Here the target is a mean nearest-neighbour distance of 2.788 Å for HfTiW4 (F-43m), within 0.003 Å, and the quantity we vary is the shear strain between [001] and [110]. Calculations are done with PBE in GPAW. Keep in mind that calculations are available only at 0, +1.5, +3 and +4.5 %, so the answer has to be one of these settings.

The first run, at +3 %, gives 2.795 Å. This is too high, and one run does not tell us which way to go. A second run at +4.5 % gives 2.782 Å. The search ends without a match. The neighbouring settings +3 % and +4.5 % give results on either side of 2.788 Å, and both fall outside the tolerance. Of the two, +4.5 % comes closest, at 2.782 Å. Interpolating linearly between them puts the target at about +3.8 %.